**Thickness of a film with (110) faces and the surface energy of InAs (zinc blende)**

The target was a surface energy of 0.475 J/m², within 0.005 J/m², for InAs (zinc blende), to be reached by choosing the thickness of a film with (110) faces. The calculations were done with r2SCAN in GPAW 26.7.0. Runs were possible only at 4.3, 8.6, 12.9 and 17.2 Å.

The starting point was 17.2 Å, where the value came out as 0.577 J/m². Starting from an extreme setting gave a value that was too high. With every remaining setting on one side, 12.9 Å was tried next, and the result was 0.576 J/m². This moved toward the target without reaching it, so the search continued in the same direction to 4.3 Å, which gave 0.474 J/m². Since this lay within the tolerance, the search was complete.

The runs described above are collected in the table below, in the order in which they were performed.

| thickness (Å) | surface energy (J/m²) |
|---|---|
| 17.2 | 0.577 |
| 12.9 | 0.576 |
| 4.3 | 0.474 |